# Search over pressure for a target c-axis Drude plasma energy in TaB2 (P6/mmm)

Using the unnamed code with r2SCAN, we look for the pressure at which the c-axis Drude plasma energy of TaB2 (P6/mmm) comes to 9.734 eV, to within 0.010 eV. Runs are possible only at 0, 2, 4 and 8 GPa.

With 2 GPa as the starting point, the value is 9.680 eV. With the value below target and no direction yet known, a run at 0 GPa follows and yields 9.629 eV. From the last two results, a straight line suggests roughly 4.1 GPa. The nearest choice is 4 GPa, which gives 9.736 eV. This falls within the tolerance, so the search for 9.734 eV ends with three runs.